# The biaxial strain in the (10-10) plane at which AlCuO2 (P6_3/mmc) reaches a chosen mean nearest-neighbour distance

At which biaxial strain in the (10-10) plane does the mean nearest-neighbour distance of AlCuO2 (P6_3/mmc) reach 1.865 Å, within 0.002 Å? Calculations with PBEsol in the unnamed plane-wave code answer this. Only the settings -0.8, 0, +0.8 and +1.6 % are available for the runs, so the answer has to be one of these.

We start at +1.6 %. The result is 1.886 Å.

It is known that stretching a crystal usually moves its atoms apart. Since the value so far is too high, this points the search toward 0 %, and that setting gives 1.865 Å. Since this value lies within the tolerance, no further run is needed.